Among 9 hafnium-doped crystals that contain gold, a crystal with a change in volume per atom of 1.116 %, within 0.100 %, is sought. Candidates are calculated one after the other with r2SCAN in the unnamed code. Earlier calculations provide the distance to the site's neighbours of every candidate, as shown below.

| candidate | crystal structure | defect | mean distance to neighbours (Å) |
|---|---|---|---|
| Au | fcc | Hf-doped, cell of 27 atoms | 2.8955 |
| Ta3Au | Pm-3n | Hf-doped, cell of 32 atoms | 3.0556 |
| ThAu | Cmcm | Hf-doped, cell of 24 atoms | 2.9265 |
| Ti3Au | Pm-3n | Hf-doped, cell of 32 atoms | 2.9935 |
| Au5Sn | R32 | Hf-doped, cell of 24 atoms | 2.9502 |
| YAuGe | P6_3mc | Hf-doped, cell of 24 atoms | 3.1812 |
| NaAu2 | cubic Laves | Hf-doped, cell of 24 atoms | 3.2518 |
| TiAu2 | I4/mmm | Hf-doped, cell of 27 atoms | 2.8468 |
| NbAu2 | P6/mmm | Hf-doped, cell of 27 atoms | 3.0045 |

The selection is guided by a trend seen in earlier results for hafnium-doped crystals that contain gold: where the distance to the site's neighbours is larger, the change in volume per atom is mostly smaller.

A first calculation was made for Hf-doped ThAu, giving −2.011 %.

Since the result was too low, Hf-doped TiAu2 was chosen next for its smaller distance to the site's neighbours of 2.8468 Å. A value of 1.118 % was obtained.

With this result, the crystal sought is identified, and the search is stopped.